Searching crystals that contain selenium for a wanted band gap

I am searching 11 crystals that contain selenium for a band gap of 2.663 eV, within 0.070 eV, calculating one candidate at a time with mBJ in VASP. The crystal structures had been relaxed with PBE before these calculations.

I list the known mean atomic mass of every candidate here:

```
candidate           mean atomic mass (u)
Zn6Hg2SeS7 (P3m1)                   68.6
Cd5HgSe3S3 (Pm)                     91.3
MgPb4Te2Se3 (Cm)                   134.5
Zn5TeSe2S2 (I-4m2)                  67.7
Pb4TeSeSO (P2/m)                   135.4
Cd4Se3S (Cm)                        89.8
CsAlTeSe (Fmmm)                     91.6
Pb2TeSe (R-3m)                     155.2
GaIn2BiSe6 (R3)                     98.2
GaCuTeSe (Cc)                       85.0
NaYSe2 (R-3m)                       67.5
```

For crystals that contain selenium, earlier results suggest that when the mean atomic mass is higher, the band gap is mostly smaller. That guides my next pick. Candidate 1 is GaCuTeSe. Result: 0.827 eV. That falls short, so I went to a lower mean atomic mass with NaYSe2 (67.5 u): 2.639 eV. Good enough: this crystal meets the target, and it took two runs.